This section looks for the strain along [100] under uniaxial stress at which the mean nearest-neighbour distance of Al2GaIn3N6 (Cm) comes to 1.957 Å (to within 0.001 Å). The calculations use PBEsol in Quantum ESPRESSO 7.5. Only the settings -3, -2, -1 and 0 % are available for calculation.

Starting at -3 %, we obtain 1.952 Å. The current value is too low. It is known that stretching a crystal usually moves its atoms apart, so the appropriate next step is -2 %, for which the value is 1.955 Å.

The last two points, joined by a straight line, reach the target at about -1.3 %. The closest available setting, -1 %, gives 1.957 Å. The value lies inside the tolerance, so the search finishes with three runs.